Finding a given elastic constant C44 among crystals that contain indium

An elastic constant C44 of 116 GPa, within 2 GPa, is sought among 9 crystals that contain indium. The elastic constant C44 of each candidate is obtained separately from a MACE-MPA-0 calculation in MACE 0.3.16. For each candidate the formation energy is already known from earlier calculations, and these values are collected in the following table.

| candidate | formation energy (eV/atom) |
|---|---|
| ScGaInSb3 (I4mm) | −0.263 |
| AlInO3 (P6_3/mmc) | −2.425 |
| GaIn2SbN4 (P3m1) | 0.134 |
| AlInBAs3 (P3m1) | 0.046 |
| AlIn2RuO6 (R-3) | −1.742 |
| AlGaInAs3 (P3m1) | −0.335 |
| InB2PN2 (P3m1) | −0.101 |
| Ga4InSb4P (I-4) | −0.179 |
| ScGa3In2N6 (P31m) | −0.474 |

The choice is guided by earlier results for crystals that contain indium, in which the elastic constant C44 mostly falls as the formation energy rises. Starting with AlGaInAs3, the calculation gives 23 GPa. To bring the result up, a crystal with a lower formation energy is needed, and AlInO3, with a formation energy of −2.425 eV/atom, gives 115 GPa. The value is close enough to the target of 116 GPa, so the search ends with this crystal.